# Si2CO6 (C2): adjusting strain along [010] under uniaxial stress to obtain a required band gap

At which strain along [010] under uniaxial stress does the band gap of Si2CO6 (C2) reach 6.57 eV, within 0.01 eV? This is determined here through PBE calculations in GPAW 26.7.0. The geometries were not optimised in these runs but taken from relaxations performed with LDA. The admissible settings are limited to -2.4, -1.2, 0, +1.2 and +2.4 %.

The run at 0 % returns 6.53 eV. Since the value is too low and the direction is not yet known, +2.4 % is tried next. The result is 6.44 eV. On a linear estimate from the last two runs, about -1.1 % is required. The run at -1.2 %, closest to this, gives 6.56 eV. The target is thereby reached within the tolerance, which ends the search after a total of three runs.

For reference, every run from the preceding account is given below in the sequence in which it was made.

| strain (%) | band gap (eV) |
|---|---|
| 0 | 6.53 |
| 2.4 | 6.44 |
| -1.2 | 6.56 |